This search determines the biaxial strain in the (001) plane that brings the minimum direct gap of ZrO2 (I4_1/amd) to 5.845 eV (tolerance 0.020 eV). Each run is an HSE06@PBE calculation in GPAW. The geometries come from a prior relaxation with PBEsol. Runs are available only at -1.5, 0, +1.5 and +3 %.

A first calculation at +1.5 % yields 5.972 eV. Above target. A second point at +3 % is needed to see the direction and gives 5.832 eV. This is within the tolerance, and the search ends.